The question here is which of 10 films with (11-20) faces that contain carbon has an electron affinity of 3.71 eV, to within 0.10 eV. I calculated the electron affinity of the candidates one after another with PBEsol, using the unnamed code. Table 1 lists the band gap of each candidate, taken from earlier calculations.

| candidate | crystal structure | film | band gap (eV) |
|---|---|---|---|
| RbSrCO3F(11-20) | – | 8 Å, O at the surface | 3.618 |
| GeSnPb3C3(11-20) | P3m1 | 3.9 Å | 0.702 |
| Hf2CN4(11-20) | P-3m1 | 7.0 Å | 2.087 |
| Si3Ge4C(11-20) | R3m | 3.7 Å | 0.599 |
| KSrCO3F(11-20) | P-6m2 | 13.1 Å | 3.743 |
| AlInCO(11-20) | P3m1 | 8.7 Å | 0.146 |
| TaSi3C4(11-20) | P3m1 | 6.3 Å | 0.485 |
| HfSiC2(11-20) | R3m | 8.2 Å | 0.744 |
| Si4GeC(11-20) | P3m1 | 3.6 Å | 0.582 |
| SiC2(11-20) | P3m1 | 5.9 Å | 0.373 |

Within films with (11-20) faces that contain carbon, earlier calculations show that the electron affinity mostly moves against the band gap, such that a larger band gap means a smaller electron affinity. The search followed this trend.

I began with HfSiC2(11-20) and found an electron affinity of 3.10 eV. Since the result is below the target, the next candidate was AlInCO(11-20), with a smaller band gap of 0.146 eV. This gave 4.71 eV. A straight line through the last two results puts the target at a band gap of about 0.517 eV. Of the remaining candidates, TaSi3C4(11-20) comes closest, at 0.485 eV, and it gave 4.12 eV. A linear estimate from the last two results places the target near a band gap of 0.721 eV. The nearest remaining candidate is GeSnPb3C3(11-20), with 0.702 eV, which gave 4.07 eV. The search did not yield a crystal with the target value of 3.71 eV. From the trend in my results and the rule I followed, the band gap of such a crystal should lie between 0.702 eV and 0.744 eV, but no candidate that I have not yet computed falls there. The closest was GeSnPb3C3(11-20), with 4.07 eV.